To find which of 14 crystals that contain selenium reaches a density of 10.4 g/cm³ (within 0.2 g/cm³), candidates were run one by one with PBEsol+D4 in GPAW.

Each candidate's mean atomic mass is available beforehand, as listed here.

```
candidate,structure,mean atomic mass (u)
SnSe2,CdI2 type,92.2
TiSe,NiAs type,63.4
CdSe,wurtzite,95.7
ZnSe,zinc blende,72.2
Li2Se,antifluorite,31.0
TiSe2,CdI2 type,68.6
TaSeS,P3m1,97.3
TaSe2,CdI2 type,113.0
CrSe2,CdI2 type,70.0
Zn2SeS,P-4m2,60.4
PtTeSe,P3m1,133.9
CdSe,zinc blende,95.7
SnSeS,P3m1,76.6
TiSe,P4/nmm,63.4
```

Within crystals that contain selenium, the mean atomic mass and the density have tended to rise together: those with a higher mean atomic mass mostly have a higher density. This informs the choice.

1. TiSe (NiAs type) was calculated first and gives 6.5 g/cm³.
2. The value is below target. A higher mean atomic mass should help, so TaSe2 (mean atomic mass 113.0 u) was run next and gives 9.2 g/cm³.
3. That is too low, so a crystal with a higher mean atomic mass is next: PtTeSe, with a mean atomic mass of 133.9 u. It gives 10.5 g/cm³.

This is the crystal the search was looking for, so it ends here.